Finding the biaxial strain in the (0001) plane that gives MoS2 (P6_3/mmc) a chosen maximum zone-centre phonon frequency without LO shift

Using LDA in VASP 6.6.1, we search for the biaxial strain in the (0001) plane at which the maximum zone-centre phonon frequency without LO shift of MoS2 (P6_3/mmc) comes to 467 cm⁻¹, allowing a deviation of 1 cm⁻¹. The calculations cover only the settings -1, 0, +1 and +2 %.

We start the search at 0 %, which gives 474 cm⁻¹.
Too high a value and only one run leave the direction open. A second calculation at −1 % returns 478 cm⁻¹.
From a linear estimate through the last two points, the target lies at about +1.8 %. At +2 %, the closest available setting, the calculation gives 465 cm⁻¹.
The runs at 0 % and +2 % lie on either side of the target, so +1 %, between them, comes next. It returns 470 cm⁻¹.
Between the neighbouring settings +1 % and +2 % the result passes the target of 467 cm⁻¹, but neither of them lands within the tolerance. The nearest result belongs to +2 % and equals 465 cm⁻¹. A straight line through both results meets the target at roughly +1.6 %.